The question is which of 12 crystals that contain silver has an elastic constant C13 of 65.99 GPa, within 2.00 GPa. We calculate the elastic constant C13 one candidate at a time with MACE-MPA-0 in MACE 0.3.16.

The formation energy for each candidate is already known from earlier calculations:

```
candidate    structure  formation energy (eV/atom)
AlCu2Ag2           R3m                       0.025
AgW4            I4/mmm                       0.443
Ga2Cu3Ag3        P-6m2                       0.015
Cu3AgPd2Sn2        R3m                      -0.131
LiAgO         P6_3/mmc                      -0.845
ScAl5Ag6O12      P-31m                      -2.129
MgAg2C2O6          R-3                      -1.463
Zr4CoAg           I422                      -0.059
InNiAg            P3m1                       0.010
YAg3Si2         P6/mmm                      -0.079
AlAgS2           I-42d                      -0.770
In3AgP2Se2       P-4m2                      -0.324
```

Earlier work on crystals that contain silver gives a useful rule of thumb: higher formation energy, mostly higher elastic constant C13. That is what steers the next pick. For the first candidate, AlAgS2, the elastic constant C13 is 51.28 GPa. That is too low, so we move to a crystal with a higher formation energy: In3AgP2Se2, at -0.324 eV/atom. It gives 42.63 GPa. The result for In3AgP2Se2 goes the opposite way from what the rule of thumb suggests. Clearly more than formation energy is at play here. We keep going. Since the value is too low, we try AlCu2Ag2, which has a higher formation energy of 0.025 eV/atom. Result: 64.78 GPa. The search is done, since this crystal is the match. Total: three runs.